## Biaxial strain in the (0001) plane as a means of setting the strain normal to the plane of WMoTe2Se2 (P-6m2)

Using VASP 6.6.1 with rev-vdW-DF2, we determine the biaxial strain in the (0001) plane at which the strain normal to the plane of WMoTe2Se2 (P-6m2) comes to 1.23 %, allowing a tolerance of 0.10 %. Runs are limited to -2.4, -1.2, +1.2 and +2.4 %, and no intermediate settings are available.

The initial calculation at -1.2 % yields 0.59 %.

So far the value is too low. It is known that a crystal that is stretched in a plane usually gets thinner across it. The search therefore moves to -2.4 %, which gives 1.20 %.

This agrees with the target of 1.23 % within the tolerance, and the search ends after two runs.